## Finding the thickness of a film with (110) faces that gives Li2GaIr (F-43m) a target surface energy

The task was to determine at which thickness of a film with (110) faces Li2GaIr (F-43m) has a surface energy of 1.214 J/m² to within 0.001 J/m². I answered it with PBEsol runs in GPAW. Calculations can be carried out at 4.2, 6.3, 8.4 and 10.5 Å and at no other setting.

The first run, at 4.2 Å, gave 1.065 J/m². I started at the end of the available range and got a value that was too low. That leaves only the settings on one side, and I continued with 6.3 Å, which gave 1.201 J/m². The value moved the right way, but not enough. The next run, at 8.4 Å, gave 1.212 J/m². The last step went the right way but not far enough, so I ran 10.5 Å next. It gave 1.214 J/m². The result lies within the tolerance of the target, so no further runs are needed.

Below I list the complete set of runs described so far, ordered as they were made.

| thickness (Å) | surface energy (J/m²) |
|---|---|
| 4.2 | 1.065 |
| 6.3 | 1.201 |
| 8.4 | 1.212 |
| 10.5 | 1.214 |